AlBP2 (P3m1): finding the biaxial strain in the (0001) plane that gives a chosen band gap

I looked for the biaxial strain in the (0001) plane at which AlBP2 (P3m1) has a band gap of 0.96 eV, allowing 0.02 eV either way, and used SCAN in VASP for every run. The geometries were relaxed with r2SCAN in a separate step before I ran these calculations. The settings are limited to -2, -1, 0, +1 and +2 %, so any run has to use one of them.

I began with a run at 0 % and got 0.84 eV. The value is too low, and one run alone does not show the direction. A second run at +1 % gave 0.91 eV.

The last two runs put the target at about +1.7 % on a straight line. At +2 %, the nearest available setting, I got 0.96 eV. Since this lies within the tolerance, no further runs were needed. The search took three runs in total.